Selecting from crystals that contain lanthanum by band gap

Which of 16 crystals that contain lanthanum has a band gap of 2.0 eV, within 0.1 eV? We calculate the band gap one candidate at a time with PBEsol in Quantum ESPRESSO 7.5. Earlier calculations give the mean nearest-neighbour distance of each candidate, listed below.

```
candidate      structure  mean nearest-neighbour distance (Å)
La2ScAlSe6        P4/mmm                                2.650
LaYGa2O6           I-42m                                2.041
LaSO                Cmce                                2.284
LaYSc2O6              Cm                                2.094
LaPd2Si             R-3m                                2.660
La2ZnNiO6            R-3                                2.000
La2TaNbO8             C2                                1.976
LaNiSi2             Cmcm                                2.519
La2Y2ScAl3O12        P-4                                1.992
La3TiAl2O9        P4/mmm                                2.050
LaScO3              R-3c                                2.133
La2GaInNi8         P-6m2                                2.499
BaLaFe2O6          Fm-3m                                2.089
La4MgZnO8           Cmmm                                2.125
La2ScAlS6         P4/mmm                                2.518
LaCuNCl              R3m                                2.023
```

Since earlier results for crystals that contain lanthanum mostly pair a larger mean nearest-neighbour distance with a smaller band gap, we choose candidates accordingly.

1. BaLaFe2O6 comes first, and its band gap is 0.0 eV.
2. The result is below the target. Next is La2TaNbO8, with a smaller mean nearest-neighbour distance of 1.976 Å, giving 3.7 eV.
3. The last two results point, on a straight line, to a mean nearest-neighbour distance of about 2.028 Å. The nearest remaining crystal is LaCuNCl, with 2.023 Å, giving 1.9 eV.

That matches the target of 2.0 eV, so this is the crystal sought.